## Selecting one of the crystals with the rutile structure that contain fluorine by its maximum zone-centre phonon frequency without LO shift

Among 8 crystals with the rutile structure that contain fluorine, we look for a maximum zone-centre phonon frequency without LO shift of 448.33 cm⁻¹. A deviation of up to 5.00 cm⁻¹ is accepted. Candidates are calculated one by one with PBEsol, using Quantum ESPRESSO 7.5. We already know the volume per atom of every candidate from earlier calculations. Here they are.

```
candidate,volume per atom (Å³)
CdF2,15.33
MgF2,10.97
CaF2,15.67
PdF2,13.45
ZnF2,11.59
SnF2,18.93
BeF2,7.50
NiF2,10.87
```

We use a trend from earlier results. In crystals with the rutile structure that contain fluorine, the maximum zone-centre phonon frequency without LO shift is mostly lower when the volume per atom is larger.

We start with CaF2. The result is 427.67 cm⁻¹. This is too low. So the next crystal should have a smaller volume per atom. We take CdF2, with volume per atom 15.33 Å³. It gives 449.87 cm⁻¹. So this is the crystal we were looking for.